Looking for a target band gap among crystals that contain potassium

So we have 9 crystals that contain potassium to pick from. Target band gap: 1.65 eV, tolerance 0.10 eV. Calculations are HSE06+D3(BJ) in VASP 6.6.1, one crystal at a time. Before these runs, the structures had already been relaxed, using PBEsol.

What we know going in is the mean atomic mass of every candidate:

```
candidate	mean atomic mass (u)
K2LaCuCl6 (Fm-3m)	49
K2GeSnCl6 (P4/mmm)	48
KNa2AuO (P4/mmm)	60
K10Au2As3P (P3m1)	65
KCuO (I4/mmm)	40
KCdSb (P4/nmm)	91
KHF2 (I4/mcm)	20
K3AuO (Pm-3m)	66
K5AuAs2 (P6_3/mmc)	68
```

Earlier results for crystals that contain potassium show a pattern. Those with a higher mean atomic mass mostly have a smaller band gap. We use that to pick the next candidate. Let's begin with K10Au2As3P. We get 1.11 eV. The value is too low, so we move to a lower mean atomic mass. We take KNa2AuO (60 u) and get 1.63 eV. This crystal fits. The search ends here.